The pressure at which the minimum direct gap of CO2 (Pnma) reaches 7.21 eV, within 0.02 eV, was sought by calculations at the LDA level with GPAW with local orbitals. Structural relaxation had been performed with HSE06+D3 before the calculations reported here. For this search, computations are limited to the settings 0, 0.5, 1, 1.5 and 2 GPa.

A first calculation was made at 0 GPa, yielding 7.54 eV. A value above the target was obtained in the first run, which used a setting at one end of the range. The search is therefore continued on the one remaining side, with 1 GPa. The result is 7.28 eV. A linear estimate from the two most recent runs gives about 1.27 GPa. Since 1.5 GPa is the nearest available setting, it was used. The result was 7.21 eV. The tolerance is met, and the search is concluded with three runs in total.